### Reaching a target lattice parameter c in Ca2ZrTiO6 (P4/mmm) by varying the pressure

Goal: a lattice parameter c of 7.9423 Å for Ca2ZrTiO6 (P4/mmm), within 0.0070 Å, by choosing the pressure. Method: SevenNet-l3i5, run in SevenNet 0.13.0. Runs are available only at 0, 3, 6 and 9 GPa.

The first run, at 0 GPa, gives 8.0372 Å. At this point the value is too high. A known fact helps here: pressure usually shortens the lattice parameters. It points the search toward 6 GPa. The value for 6 GPa is 7.9455 Å. The target was 7.9423 Å. This result lies within the tolerance, so we stop after two runs.